## A target elastic constant C12 among crystals of two elements

The task is to find, among 10 crystals of two elements, a crystal whose elastic constant C12 is 24 GPa to within 4 GPa. I run vdW-DF-cx calculations in VASP for one candidate after another.

The following table lists the mean nearest-neighbour distance for every candidate, as known from earlier calculations.

\begin{tabular}{lrr}
\hline
candidate & structure & mean nearest-neighbour distance (Å) \\
\hline
NaIn3 & Cu3Au type & 3.2889 \\
VC & rock salt & 2.0682 \\
NbC & rock salt & 2.2416 \\
GaAs & zinc blende & 2.4594 \\
CdO & rock salt & 2.3575 \\
LaAl2 & cubic Laves & 3.0241 \\
BaAl2 & cubic Laves & 3.1511 \\
CoO & rock salt & 2.0812 \\
GaP & zinc blende & 2.3598 \\
FeMo & CsCl type & 2.5740 \\
\hline
\end{tabular}

I choose the next candidate using a trend from earlier results: in crystals of two elements, a larger mean nearest-neighbour distance mostly comes with a lower elastic constant C12.

1. I start with GaP, whose elastic constant C12 comes out as 59 GPa.
2. That is too high, so I turn to a crystal with a larger mean nearest-neighbour distance: FeMo, whose mean nearest-neighbour distance is 2.5740 Å. It gives 228 GPa.
3. Contrary to the rule of thumb, FeMo takes the value further from the target. Evidently the mean nearest-neighbour distance does not decide everything, and I continue. To bring the value down, I go to a crystal with a larger mean nearest-neighbour distance: NaIn3 (3.2889 Å). It gives 25 GPa.

This is the crystal I was looking for, so the search ends here.